Finding the pressure that gives TiVSi (R3m) the wanted density

Task: find the pressure at which the density of TiVSi (R3m) reaches 4.65 g/cm³, within 0.02 g/cm³. We answer this with PET-OMat-S calculations in UPET. Only the settings 0, 3, 6 and 12 GPa can be used for the runs.

Run 1 is at 0 GPa. We get 4.47 g/cm³.

With 6 GPa we get 4.66 g/cm³. We chose this setting because the last value was too low and pressure raises the density. This is within the tolerance, so the search ends.